At what biaxial strain in the (010) plane does the volume per atom of Ga4P3N (Cm) reach 18.21 Å³, within 0.04 Å³? To be settled by SevenNet-l3i5 calculations in SevenNet. Possible settings for the runs: -1.2, 0, +1.2 and +2.4 % only.

Run 1, at 0 %, gives 18.46 Å³. As the value is too high and stretching a crystal usually gives it more volume, the search moves to -1.2 %. This gives 18.20 Å³. That meets the target of 18.21 Å³ within tolerance. No further runs needed.